**A search by longitudinal speed of sound among crystals of space group Cm**

Search among 14 crystals of space group Cm for a longitudinal speed of sound of 4.77 km/s, within 0.10 km/s. Each longitudinal speed of sound is calculated separately, with MACE-MPA-0 in MACE.

Candidates and their known mean atomic mass:

| candidate | mean atomic mass (u) |
|---|---|
| KTlAg6Se4 | 101 |
| Hf5Se3S | 129 |
| Zn4Cd2TeSe2S3 | 72 |
| NbWSi3Ge | 72 |
| MgCuO2 | 30 |
| AlGa5AsP5 | 50 |
| Si3Ge3SnC | 54 |
| Ni3Sn2Bi2 | 119 |
| Si2GeSnC | 52 |
| AlGa4Sb2As3 | 77 |
| Ge4SN4O | 39 |
| MgZn2CdTe4 | 97 |
| WMoSb2P2 | 98 |
| TiSiN2O | 24 |

Earlier data on crystals of space group Cm help here. Those with a higher mean atomic mass tend to have a lower longitudinal speed of sound. So the mean atomic mass points to the next candidate.

The search begins with MgCuO2, whose longitudinal speed of sound is 6.18 km/s. Since the result is too high, the next candidate has a higher mean atomic mass. This is Si3Ge3SnC, with 54 u. Its result: 4.56 km/s. The value falls short. The choice moves to a lower mean atomic mass: AlGa5AsP5, at 50 u. It gives 5.46 km/s. The result is above the target. So the next pick is Si2GeSnC, with a higher mean atomic mass of 52 u. It gives 4.84 km/s. That is close enough to 4.77 km/s. This crystal is the answer.